We search for the biaxial strain in the (11-20) plane that sets the density of Fe3RuC4 (R3) to 7.944 g/cm³ within 0.010 g/cm³. Each run uses LDA in VASP 6.6.1. Calculations are available only at -2.25, -1.5, -0.75 and 0 %.

At 0 %, the first calculation yields 7.658 g/cm³. The current result is too low. It is known that stretching a crystal usually lowers its density. This points to -1.5 %, which yields 7.852 g/cm³. The last two runs define a straight line. This line meets the target at about -2.21 %. We use -2.25 %, the nearest available setting, and obtain 7.949 g/cm³. With this result inside the tolerance, the search stops.